**Searching crystals of two elements for a target volume per atom**

Which of 12 crystals of two elements has a volume per atom of 16.5 Å³, within 0.6 Å³? We calculated the volume per atom with PBE in CP2K, one candidate at a time.

The known mean atomic mass of every candidate is listed below.

| candidate | structure | mean atomic mass (u) |
|---|---|---|
| TaGe | I4_1md | 126.8 |
| ZrH2 | fluorite | 31.1 |
| MnTe | NiAs type | 91.3 |
| Li2Ag | P6/mmm | 40.6 |
| TiO | C2/m | 31.9 |
| AlCu3 | P4/mmm | 54.4 |
| Ge3C | Pmn2_1 | 57.5 |
| SnS | Pnma | 75.4 |
| Si3Sb4 | I-43d | 81.6 |
| MoN | NiAs type | 55.0 |
| NbAl2 | I4/mmm | 49.0 |
| TaCu | R-3m | 122.2 |

The choice of candidates followed a trend from earlier results for crystals of two elements. In these, the mean atomic mass and the volume per atom mostly rise together. The first calculation, for SnS, gives 26.0 Å³. The value is too high. The next candidate, ZrH2, has a lower mean atomic mass of 31.1 u and gives 9.4 Å³. A straight line through the last two results points to a mean atomic mass near 50.0 u. The nearest candidate left is NbAl2 (49.0 u), and it gives 16.5 Å³. This is the crystal that was sought.